The question is which of 13 films with (010) faces has an electron affinity of 4.6 eV, within 0.2 eV. The electron affinity is calculated for one candidate at a time with r2SCAN in GPAW 26.7.0. The band gap of each candidate is known from earlier calculations and is listed below.

```
candidate        crystal structure    film  band gap (eV)
Zn2BeSeS2(010)                Imm2  16.7 Å           3.18
ZrHfO4(010)                   Pmmn   5.4 Å           3.00
Ge2TeSe(010)                    Cm   8.1 Å           0.97
Ge2SnN4(010)                P2_1/m   6.4 Å           0.95
CaH2(010)                     Pnma   7.1 Å           3.69
SiGeO4(010)                   Cmmm   6.1 Å           3.26
AlB2N3(010)                     Cc  12.1 Å           3.05
BaCSNCl(010)                P2_1/m   7.0 Å           4.29
Al2InSb3(010)                 Imm2  20.0 Å           0.85
Na3In2CoO6(010)               C2/m   9.4 Å           1.07
PbCl2(010)                    Pnma   9.0 Å           3.99
AlIn2SbAs2(010)               Imm2   6.4 Å           0.24
Al4AsP3(010)                    Cm   9.8 Å           1.32
```

For films with (010) faces, the electron affinity is mostly smaller where the band gap is larger, according to earlier results. This relation informs the selection.

The first candidate is AlB2N3(010), with a calculated electron affinity of 2.4 eV. Since the value falls short of the target, the next candidate should have a smaller band gap. The calculation for Al2InSb3(010), whose band gap is 0.85 eV, gives 4.1 eV. As the value is too low, a candidate with a smaller band gap is selected, namely AlIn2SbAs2(010), with 0.24 eV. Its result is 4.6 eV. With this result inside the tolerance, the search identifies this crystal as the one sought.